**Adjustment of thickness of a film with (001) faces to reach a chosen band gap for CsCl (rock salt)**

This section determines the thickness of a film with (001) faces at which the band gap of CsCl (rock salt) reaches 4.732 eV, within 0.010 eV. The answer is obtained from PBEsol+D3(BJ) calculations in GPAW. The available runs are restricted to the settings 3.4, 6.9, 10.3 and 13.8 Å.

The search starts at 3.4 Å, where the result is 4.530 eV. Because the initial run was made at the extreme setting and its value was too low, the search could continue in one direction only. At 10.3 Å the value is 4.763 eV. The target is bracketed by the runs at 3.4 Å and 10.3 Å. The next run, at 6.9 Å, gives 4.725 eV. With this result the target of 4.732 eV is met within the tolerance, and the search ends.